Using CHGNet 0.3.0 in the chgnet package, I searched for the share of V replaced by Sn at which the calculated mean nearest-neighbour distance of VO2 (rutile) equals 1.971 Å to within 0.003 Å. Calculations can be carried out only at the following settings: 25, 50, 75 and 100 %.

The initial calculation at 75 % resulted in 2.017 Å. The result is too high, but one point cannot show the direction of change, so I added a run at 50 %. This gave 1.972 Å. The result agrees with the target within the tolerance, and the search was complete after two runs.